Suppose we need InBN2 (R3) with a lattice parameter a of 5.0975 Å, within 0.0030 Å. Which pressure achieves this? Calculations with PBE+D3(BJ) in VASP will tell. Calculations are available only at the following settings: 0, 2.5, 5 and 10 GPa.

We begin at 0 GPa and obtain 5.1270 Å. Physics tells us that pressure usually shortens the lattice parameters. With the current value too high, the search moves to 2.5 GPa, which gives 5.1104 Å. The linear estimate from the last two runs is about 4.4 GPa. Taking the nearest setting, 5 GPa, we find 5.0967 Å. We have reached the target of 5.0975 Å within the tolerance, so we stop.